Adjustment of biaxial strain in its plane to reach a prescribed ionisation energy for CaZnCl4 (single layer)

The biaxial strain in its plane at which the ionisation energy of CaZnCl4 (single layer) reaches 8.93 eV within 0.01 eV is sought. It is determined by HSE06@PBE calculations with GPAW 26.7.0. Relaxation of the crystal structures had been carried out with PBE in advance. The settings available for runs are limited to 0, +0.75, +1.5 and +3 %.

The calculation at 0 % yields 9.00 eV.

A result above the target was obtained at the very first setting, which lay at one end of the range. Only one direction was therefore left open, and +0.75 % was run next, giving 8.96 eV.

A straight line through the last two runs reaches the target at about +1.31 %. The nearest available setting is +1.5 %, which gives 8.93 eV.

With this, 8.93 eV is matched within the tolerance after three runs, and the search is closed.

The runs are summarised in the following table, in order of execution.

| strain (%) | ionisation energy (eV) |
|---|---|
| 0 | 9.00 |
| 0.75 | 8.96 |
| 1.5 | 8.93 |